This workflow looks for the biaxial strain in the (0001) plane that brings the minimum direct gap of MgZnTe2 (P3m1) to 1.31 eV, with a tolerance of 0.01 eV. The calculations use PBE in Elk 10.4.9. The crystal structures used here were relaxed beforehand with PBEsol. Calculations are possible at -1.6, -0.8, 0, +0.8 and +1.6 %. Settings in between these values are not covered.

A first run is made at 0 %. It gives 1.35 eV. The result lies above the target. With only one run, the direction is not yet known, so the next run is placed at +1.6 %. It gives 1.23 eV.

From the last two runs, a linear estimate puts the target at about +0.53 %. The run is made at +0.8 %, the nearest available setting, and gives 1.31 eV. This value matches 1.31 eV within the tolerance, which ends the search.